Searching crystals of four elements for a chosen band gap

Among 10 crystals of four elements, we search for one with a band gap of 2.50 eV, within 0.20 eV, calculating each candidate in turn with mBJ in VASP 6.6.1. The structures come from an earlier relaxation with LDA.

Below, each candidate appears with its known mean atomic mass.

```json
[
  {"candidate": "Hf2SiGeO8 (C2/m)", "mean atomic mass (u)": 49},
  {"candidate": "GeSb2Te2Se2 (Imm2)", "mean atomic mass (u)": 104},
  {"candidate": "TiSnPb2O6 (P4mm)", "mean atomic mass (u)": 68},
  {"candidate": "SrTi2SnO6 (Fm-3m)", "mean atomic mass (u)": 40},
  {"candidate": "HgPbTeS (R3m)", "mean atomic mass (u)": 142},
  {"candidate": "ZrTiGe2O6 (I4mm)", "mean atomic mass (u)": 38},
  {"candidate": "TiSnPb2O6 (I4/m)", "mean atomic mass (u)": 68},
  {"candidate": "YScTa2O8 (P2)", "mean atomic mass (u)": 52},
  {"candidate": "CaCdSi2O6 (C2/c)", "mean atomic mass (u)": 30},
  {"candidate": "SrCaHf2O6 (I-42m)", "mean atomic mass (u)": 58}
]
```

For crystals of four elements, earlier results link the two properties in opposite directions: where the mean atomic mass is higher, the band gap is mostly smaller. That pattern steers the search.

First up is SrCaHf2O6, yielding 5.85 eV.

To bring the value down, we try GeSb2Te2Se2, with a mean atomic mass of 104 u, which is higher. It returns 0.00 eV.

To raise the value, we try TiSnPb2O6 (P4mm), with a mean atomic mass of 68 u, which is lower. It returns 2.36 eV.

With that, the search finds its crystal and ends.